**Isotropic strain as a means of setting the energy above the undeformed crystal of CdSe (wurtzite)**

The following runs, performed with PBEsol in the unnamed plane-wave code, seek the isotropic strain that brings the energy above the undeformed crystal of CdSe (wurtzite) to 22 meV/atom, with a tolerance of 2 meV/atom. Calculations are available only at the following settings: +0.6, +1.2, +1.8, +2.4 and +3 %.

Starting at +0.6 %, the value obtained is 1 meV/atom. So far the result is too low. It is known that the energy rises as the crystal is deformed further. The search therefore moves to +1.2 %, which yields 6 meV/atom. The last step moved the value in the right direction but not far enough, so the next run is made further on, at +1.8 %. It gives 12 meV/atom.

The change went the right way but fell short of the target. The setting is therefore moved further, to +3 %, where the result is 33 meV/atom. Since the target falls between the values obtained at +1.8 % and +3 %, an intermediate setting, +2.4 %, is tried next. The result is 22 meV/atom. This lies within the tolerance around the target of 22 meV/atom, and the search ends after five runs.

Each of the preceding runs appears below, listed in the order of calculation.

```
strain (%)  energy above the undeformed crystal (meV/atom)
0.6                                                      1
1.2                                                      6
1.8                                                     12
3                                                       33
2.4                                                     22
```